Using PET-MAD-S 1.6+D3(BJ) in UPET 0.3.1, we will search for the biaxial strain in the (001) plane at which the mean nearest-neighbour distance of ScAlGaN3 (Imm2) comes to 2.063 Å, allowing a deviation of 0.001 Å. Before you choose, check which settings are available. The calculations exist only for -1, 0, +1 and +2 %.

Starting at 0 %, the result is 2.054 Å.

So far the value is too low. Since stretching a crystal usually moves its atoms apart, the next setting should lie on the side this points to, so we try +1 %. It gives 2.063 Å. We are now within the tolerance, which ends the search after two runs.